Biaxial strain in the (0001) plane and the mean nearest-neighbour distance of CaAl2Si2 (P-3m1)

Using PBEsol+D3 in GPAW, I searched for the biaxial strain in the (0001) plane at which CaAl2Si2 (P-3m1) has a mean nearest-neighbour distance of 2.6095 Å, within 0.0020 Å. I can only run the calculation at the following settings: 0, +1, +2 and +3 %.

A first calculation at 0 % gives 2.5926 Å. The current value is too low. From physics, stretching a crystal usually moves its atoms apart. The next setting is therefore +1 %, and there the value is 2.6086 Å. I accepted this value, since it lies within the tolerance, and made no further runs.